# Finding the biaxial strain in the (001) plane that gives Cu3Se2 (P-42_1m) the wanted density of states near the Fermi level

Using vdW-DF-C09 in SIESTA, we look for the biaxial strain in the (001) plane at which Cu3Se2 (P-42_1m) reaches a density of states near the Fermi level of 0.740 states/eV per atom, allowing 0.005 states/eV per atom either way. Runs can only be done at the following settings: -3.6, -2.4, -1.2 and 0 %.

The first result, at 0 %, is 0.839 states/eV per atom. The first run already used the setting at one end of the range, and the result came out too high. That leaves only the settings on one side, so the next run uses -2.4 %, which gives 0.781 states/eV per atom.

Drawing a straight line through the last two results puts the target near -4.1 %. We run the closest setting, -3.6 %, and get 0.743 states/eV per atom. The target of 0.740 states/eV per atom is met within the tolerance, and the search ends here.